Goal: find the biaxial strain in the (001) plane that brings the volume per atom of SiGeN2O (Cm) to 12.18 Å³ within 0.03 Å³, using PET-MAD-S 1.6 calculations in UPET 0.3.1. Only the following settings can be run: -3.6, -2.4, -1.2 and 0 %.

The first run, at 0 %, gives 12.87 Å³.

It is known that stretching a crystal usually gives it more volume. The value I have is too high, so I stepped to -2.4 % on the appropriate side and obtained 12.43 Å³.

The straight line through the last two results meets the target at about -3.8 %. At -3.6 %, the closest setting, the result is 12.19 Å³.

This value is acceptable, and I stopped the search.